Sought here is the thickness of a film with (010) faces that gives Fe2NiPt (C2/m) a mean nearest-neighbour distance of 2.4469 Å within 0.0020 Å. The values come from PET-OMat-S in UPET. At settings other than 4, 5.4, 6.7 and 8 Å, no runs can be done.

With 8 Å as the starting point, the value is 2.4817 Å. Starting from an extreme setting gave a value that was too high. That leaves settings on one side only, and 6.7 Å comes next, with a result of 2.4753 Å. Right direction, but short of the target. Going on to 5.4 Å gives 2.4546 Å. Moving further in the same direction, a run at 4 Å yields 2.4458 Å. The target of 2.4469 Å is met within the tolerance, and the search is complete after four runs.